The aim is to identify, among 14 crystals that contain tin, a crystal whose volume per atom is 12.0 Å³ to within 0.6 Å³. Candidates are calculated one after another with LDA using SIESTA. The mean atomic mass of each candidate is already known and is listed below.

| candidate | mean atomic mass (u) |
|---|---|
| NiSnSb2 (R3m) | 105.23 |
| SiGe3Sn4 (P3m1) | 90.10 |
| SnO (wurtzite) | 67.35 |
| BaHf2SnO6 (Pmm2) | 70.90 |
| TaSiSnC (P3m1) | 84.94 |
| CoSn (CsCl type) | 88.82 |
| NbSnSeS3 (P3m1) | 64.46 |
| Ge3Sn (Cmcm) | 84.15 |
| SnSb (rock salt) | 120.23 |
| In2Sn (antifluorite) | 116.12 |
| ZnSn2O3 (P4/nmm) | 58.47 |
| VMoSn2O8 (Imm2) | 42.69 |
| SnPbO2 (Pma2) | 89.48 |
| Cd2SnO4 (Pbam) | 58.22 |

Among crystals that contain tin, a higher mean atomic mass has mostly gone with a larger volume per atom in earlier results, and the search uses this as a guide.

For SnO, the first crystal calculated, the volume per atom is 19.2 Å³.

To bring the result down, a crystal with a lower mean atomic mass is chosen, namely VMoSn2O8 at 42.69 u, and it yields 11.3 Å³.

Since the result is below target, ZnSn2O3 is chosen for its higher mean atomic mass of 58.47 u. It gives 16.4 Å³.

The value is above the target. Next comes a crystal with a lower mean atomic mass: Cd2SnO4, at 58.22 u. Its result is 12.4 Å³.

With this result the target of 12.0 Å³ is met within the tolerance, and this crystal is therefore the answer.